# Finding the biaxial strain in the (11-20) plane at which CdSe (wurtzite) reaches a target band gap

We sought the biaxial strain in the (11-20) plane at which the band gap of CdSe (wurtzite) reaches 0.420 eV, within 0.006 eV, using PBE calculations in the unnamed code. Runs can be carried out only at -1.6, -0.8, 0, +0.8 and +1.6 %, with no intermediate settings.

We began at 0 %, which yields 0.543 eV.

The result lies above the target. Because the direction of change is not yet known, a second run at +1.6 % was performed, which gives 0.422 eV. This agrees with the target of 0.420 eV within the tolerance, and the search therefore ends here.